**Searching crystals with the wurtzite structure for a given elastic constant C33**

The question is which of 9 crystals with the wurtzite structure has an elastic constant C33 of 373.08 GPa, within 7.00 GPa. The elastic constant C33 is calculated for one candidate at a time with PET-OMat-S in UPET.

From earlier calculations, the mean nearest-neighbour distance of each candidate is already known:

| candidate | mean nearest-neighbour distance (Å) |
|---|---|
| GaN | 1.9672 |
| BSb | 2.2799 |
| ZnTe | 2.6774 |
| HgTe | 2.8861 |
| ZnS | 2.3589 |
| CdO | 2.2275 |
| MgTe | 2.8186 |
| CdTe | 2.8689 |
| InAs | 2.6797 |

For crystals with the wurtzite structure, earlier results show that those with a larger mean nearest-neighbour distance mostly have a lower elastic constant C33. That helps decide which candidate to try next.

I started with ZnTe, whose elastic constant C33 comes out as 86.40 GPa. The value is below the target. A crystal with a smaller mean nearest-neighbour distance is needed, so I took CdO (mean nearest-neighbour distance of 2.2275 Å), and it gives 113.45 GPa. That is too low, so the next candidate should have a smaller mean nearest-neighbour distance: GaN, with 1.9672 Å. It gives 368.80 GPa. That is within tolerance, so this crystal is the answer to the search.